SevenNet-0 calculations in SevenNet, done one candidate at a time, are used to find which of 11 crystals that contain scandium has a formation energy within 0.10 eV/atom of -3.26 eV/atom.

From earlier calculations we already know the mean nearest-neighbour distance of every candidate, as the following table shows.

| candidate | structure | mean nearest-neighbour distance (Å) |
|---|---|---|
| ScGa2InN4 | P2/m | 2.1980 |
| ScGaCu2O4 | Imm2 | 1.9044 |
| Mg2ScPO2 | I4/mmm | 2.1884 |
| ScAlIn2N4 | Cmmm | 2.2213 |
| ScGaCuC2 | P-4m2 | 2.2147 |
| Sc2Si2O7 | C2/m | 1.7243 |
| Sc2Pt3Si2 | Pbam | 2.5477 |
| ScNi2Sb | Heusler | 2.6977 |
| BaSc2HfO6 | P4/mmm | 2.1510 |
| ScAlO3 | R3 | 1.9457 |
| Sc2AgGeN4 | P-6m2 | 2.0494 |

We can use a trend from earlier results for crystals that contain scandium: those with a larger mean nearest-neighbour distance mostly show a higher formation energy.

We start with ScNi2Sb, which gives -0.55 eV/atom. Because the last result is too high, the next choice is BaSc2HfO6, a crystal with a smaller mean nearest-neighbour distance (2.1510 Å). It gives -2.91 eV/atom. From a straight line through the two most recent results, the target corresponds to a mean nearest-neighbour distance of about 2.0699 Å. The closest remaining crystal is Sc2AgGeN4 (2.0494 Å), with a result of -0.61 eV/atom. Contrary to the rule of thumb, Sc2AgGeN4 takes us away from the target. More than the mean nearest-neighbour distance is at play, so the search continues. Since the result is above the target, the next candidate should have a smaller mean nearest-neighbour distance. We choose ScGaCu2O4 (1.9044 Å), which gives -1.87 eV/atom. A linear estimate from the last two results places the target near a mean nearest-neighbour distance of 1.7444 Å. The nearest remaining candidate is Sc2Si2O7 (1.7243 Å), which yields -3.21 eV/atom. After five runs, Sc2Si2O7 gives -3.21 eV/atom, which meets the target of -3.26 eV/atom.